Screening crystals of space group I4_1/a that contain oxygen for a target minimum direct gap

Among 10 crystals of space group I4_1/a that contain oxygen, we look for one with a minimum direct gap of 3.122 eV within 0.200 eV, calculating candidates one at a time with r2SCAN in the unnamed plane-wave code. The table lists the formation energy of each candidate from previous calculations.

```
candidate  formation energy (eV/atom)
HfTiO4                        -3.5478
NbBiO4                        -2.2798
ZnCu2O4                       -0.8581
AgIO4                         -0.1642
LaNbO4                        -3.4261
CaWO4                         -2.8763
ScNbO4                        -3.3373
WPbO4                         -2.0878
NbO2                          -2.7910
ThGeO4                        -3.0174
```

Since earlier results for crystals of space group I4_1/a that contain oxygen show that a higher formation energy mostly goes with a smaller minimum direct gap, the choice follows this trend.

First, CaWO4 is calculated, giving 4.603 eV. Since the result is too high, we turn to a higher formation energy and take WPbO4 (-2.0878 eV/atom). It gives 3.784 eV. Too high. The next candidate has a higher formation energy: ZnCu2O4, at -0.8581 eV/atom, gives 0.613 eV. Based on the results so far and the search rule, the wanted crystal should have a formation energy between -2.0878 eV/atom and -0.8581 eV/atom, but none of the untried candidates falls in this range. The closest result was that of WPbO4, 3.784 eV.